Among 12 crystals of three elements, a crystal with a Debye temperature of 432.2 K, within 10.0 K, is sought. Calculations with PET-OMAD-S in UPET are carried out for one candidate after another.

The candidates are listed below together with their known mean atomic mass.

```
candidate	mean atomic mass (u)
AlGa2As3 (Cmc2_1)	65.20
KNbO3 (R3m)	36.00
Ti3V2N5 (R-3m)	31.55
Ta6Si2B (P-62m)	128.08
Al4Ru3Os (Im-3m)	75.17
K3Cu3As2 (R-3m)	57.22
YPd2Sn (Heusler)	105.11
Li8TeS3 (Pm-3m)	23.28
In7As2P5 (C2)	79.18
Ta2Nb3As5 (R-3m)	101.52
In7Au4Sn (P-43m)	142.53
TiAlW2 (P4/mmm)	110.63
```

A trend known from earlier results for crystals of three elements was used: a higher mean atomic mass mostly goes with a lower Debye temperature.

1. The first candidate is In7As2P5, and its Debye temperature comes out as 272.0 K.
2. A crystal with a lower mean atomic mass is required, as the last value is too low. KNbO3, whose mean atomic mass is 36.00 u, yields 434.2 K.

The target of 432.2 K is matched within the tolerance by this crystal, and the search was closed after two runs.